# Finding a chosen formation energy among crystals that contain iron

Which of 11 crystals that contain iron has a formation energy of -1.0271 eV/atom, within 0.0800 eV/atom? The formation energy is calculated for one candidate at a time. The calculations use PBEsol in VASP.

For each candidate, the mean nearest-neighbour distance has already been calculated. The values are collected below.

```
candidate,mean nearest-neighbour distance (Å)
ScFeSb2O6 (R3m),1.9770
In6FeOs (Pmn2_1),2.6126
FeCoO2 (P-3m1),2.0943
AlFeCo2 (P4/mmm),2.4352
Fe2O3 (R-3c),1.8713
CsFeMo2O8 (P-3m1),1.9003
FeCuB8 (C2/m),1.7562
Fe2Co2Ni3Pt (I4mm),2.4849
FeAg3 (Pmm2),2.7333
FeNi3 (I4/mmm),2.4631
Gd2MnFeSi2 (P-4m2),2.5417
```

The choice is guided by earlier results. In crystals that contain iron, the mean nearest-neighbour distance and the formation energy mostly rise together. A larger mean nearest-neighbour distance points to a higher formation energy. The first calculation is for In6FeOs. It gives a formation energy of 0.0202 eV/atom. Too high. The next candidate needs a smaller mean nearest-neighbour distance. That is ScFeSb2O6, at 1.9770 Å. Its result is -1.8415 eV/atom. Too low. The next candidate needs a larger mean nearest-neighbour distance. That is FeNi3, at 2.4631 Å. Its result is -0.0642 eV/atom. The last two results define a straight line. That line meets the target at a mean nearest-neighbour distance near 2.1997 Å. So FeCoO2 is next, at 2.0943 Å. It yields -0.7359 eV/atom. The search ends here without a match. The results so far and the guiding rule place the wanted mean nearest-neighbour distance between 1.9770 Å and 2.0943 Å. No untried candidate falls in that range. The closest result came from FeCoO2, with -0.7359 eV/atom.